The target is an effective electron mass of 0.153 mₑ, within 0.020 mₑ, among 8 crystals of four elements. The effective electron mass is obtained for one candidate at a time from LDA calculations in GPAW. The crystal structures used here had previously been relaxed with r2SCAN. Values of the minimum direct gap, known from earlier calculations, are tabulated below for all candidates.

| candidate | structure | minimum direct gap (eV) |
|---|---|---|
| BeAg2GeS4 | I-42m | 0.59 |
| BaSr2Hf3O9 | P4/mmm | 3.80 |
| Mg2SiSnO6 | Cm | 2.26 |
| ZrTiPb2O6 | P4/mmm | 2.16 |
| BaZrAl2O6 | I-42m | 2.94 |
| HfTi2SiC4 | P3m1 | 0.96 |
| AlInCdTe4 | I-4 | 1.18 |
| Zn2SiSnO6 | R3 | 2.12 |

For crystals of four elements, earlier results indicate that the effective electron mass is mostly larger where the minimum direct gap is larger. The choice of the next candidate follows this.

For BaZrAl2O6, the first candidate, the calculated effective electron mass is 2.038 mₑ. This is too high, so a crystal with a smaller minimum direct gap is taken next: BeAg2GeS4, whose minimum direct gap is 0.59 eV. It gives 0.161 mₑ. The result matches the target of 0.153 mₑ, so this is the crystal that was looked for.